**Finding the pressure at which LaInSb (I4_1md) reached a chosen volume per atom**

The aim of this part was to find the pressure at which the volume per atom of LaInSb (I4_1md) reached 30.98 Å³, within 0.06 Å³. To answer this, calculations were run with PBE in the unnamed plane-wave code. For this question, the available settings were 0, 0.5, 1, 1.5 and 2 GPa, and each run used one of these values.

The first setting tried was 0 GPa, and the result was 31.61 Å³.

At this point the value was too high. From physics, pressure lowers the volume per atom. Following this, 0.5 GPa was run next and gave 31.27 Å³.

The last two runs, joined by a straight line, pointed to about 0.93 GPa. Since the nearest available setting was 1 GPa, the run was made there. It gave 30.94 Å³.

The result was within the tolerance, and the search ended here after three runs.

The runs were recorded in the table below in the same order as they were made.

| pressure (GPa) | volume per atom (Å³) |
|---|---|
| 0 | 31.61 |
| 0.5 | 31.27 |
| 1 | 30.94 |